Choosing among crystals of two elements by mean nearest-neighbour distance

In this exercise, the mean nearest-neighbour distance of 15 crystals of two elements is calculated one candidate at a time, using rSCAN in GPAW, until one comes within 0.04 Å of 3.14 Å. For every candidate, the mean atomic mass is already known and is given in the following table.

| candidate | structure | mean atomic mass (u) |
|---|---|---|
| Cu2Ru | CdI2 type | 76.05 |
| BiTe | P6_3/mmc | 168.29 |
| SrSe | rock salt | 83.30 |
| YCu | CsCl type | 76.23 |
| ZnCu | CsCl type | 64.46 |
| IrSn2 | fluorite | 143.21 |
| CaZn5 | P6/mmm | 61.16 |
| CdO | rock salt | 64.20 |
| CrSi2 | P6_422 | 36.06 |
| SnSb | NiAs type | 120.23 |
| BP | wurtzite | 20.89 |
| AgAu | CsCl type | 152.42 |
| NiO | CsCl type | 37.35 |
| NiRu | R-3m | 79.88 |
| Mg2Ge | antifluorite | 40.41 |

Among crystals of two elements, a higher mean atomic mass has mostly gone with a larger mean nearest-neighbour distance in earlier results. This helps us decide which candidate to try.

1. We start with CrSi2. Its mean nearest-neighbour distance is calculated to be 2.46 Å.
2. Since the value is too low, we try SnSb, whose mean atomic mass is higher at 120.23 u. The result is 3.09 Å.
3. The last two results, joined by a straight line, point to a mean atomic mass near 126.91 u. We therefore try IrSn2 (143.21 u), the nearest remaining candidate, and obtain 2.75 Å.
4. The rule of thumb fails here: IrSn2 lies further from the target than before. The mean atomic mass is not all that counts, and the search continues. Since the value is too low, we try BiTe, whose mean atomic mass is higher at 168.29 u. The result is 3.14 Å.

This is the crystal we were looking for, so the search stops here.